Search over share of Al replaced by Ga for a chosen band gap of AlSb (zinc blende)

The aim was to find the share of Al replaced by Ga at which the band gap of AlSb (zinc blende) reached 0.774 eV, within 0.200 eV. This was determined by calculations with PBE in GPAW 26.7.0. The available settings were limited to 0, 25, 50 and 100 %, and no runs were made at other values.

The search began at 0 %, where the calculation gave 1.250 eV. At the outermost setting, the first run had returned a value above the target. The search continued on the one remaining side with 25 %, which gave 0.436 eV. The search ended without a matching setting. Between 0 % and 25 %, which were adjacent, the results bracketed 0.774 eV without either lying within the tolerance. The nearest value, 0.436 eV, belonged to 25 %. A straight line through both results crossed 0.774 eV near 15 %.